### Crystals that contain phosphorus screened by formation energy

The task is to find, among 14 crystals that contain phosphorus, one with a formation energy of -2.368 eV/atom, within 0.100 eV/atom. Candidates are calculated one after another with PBE+U in VASP.

From earlier calculations we already know the volume per atom of every candidate, as the following table shows.

```
candidate    structure  volume per atom (Å³)
LiCoPO4           Pnma                 10.16
KEu2GaP2          Ibam                 27.18
BaEuGe4P4       P4_2mc                 24.46
Ca2FePO6        Cmc2_1                 13.22
Gd3Ni4Si2P2       Immm                 16.43
EuAsP9          Cmc2_1                 22.39
GdAg3P3           Cmcm                 21.23
Co2NiP2O8       P2_1/c                 11.35
VPbP2O8           C2/c                 13.63
NaVPO4            C2/c                 14.44
EuNi5P3           Cmcm                 13.52
Eu2Ni6PtP4      Pmn2_1                 14.56
VP3O9               Cc                 13.14
Gd5Ga2P           Amm2                 26.08
```

Earlier results for crystals that contain phosphorus show that those with a larger volume per atom mostly have a higher formation energy, and we use this to guide the choice.

The first candidate is Co2NiP2O8, and its formation energy comes out as -2.149 eV/atom.

The result is too high. Going to a smaller volume per atom leads us to LiCoPO4 (volume per atom 10.16 Å³), with a result of -2.377 eV/atom.

LiCoPO4 meets the target with -2.377 eV/atom, after two runs.